Finding the pressure that gives Cu2SiP2 (Pmmm) a target density

The goal is a density of 4.746 g/cm³, within 0.050 g/cm³, for Cu2SiP2 (Pmmm), and the setting we vary is the pressure. All runs use r2SCAN in VASP 6.6.1. The settings open to us are 0, 5, 10 and 20 GPa, and no runs are possible in between.

A first run at 20 GPa comes out at 5.688 g/cm³. Our current value is too high. Physics points the way here: pressure raises the density. Following that, we moved to 5 GPa and obtained 4.994 g/cm³.

From a straight line through the previous two points, the target should lie at roughly -0.4 GPa. Running at the nearest setting, 0 GPa, gives 4.761 g/cm³. The result is within the tolerance, which completes the search after three runs.

For reference, all of these runs are collected here in the order in which they were made.

```
pressure (GPa)  density (g/cm³)
20                        5.688
5                         4.994
0                         4.761
```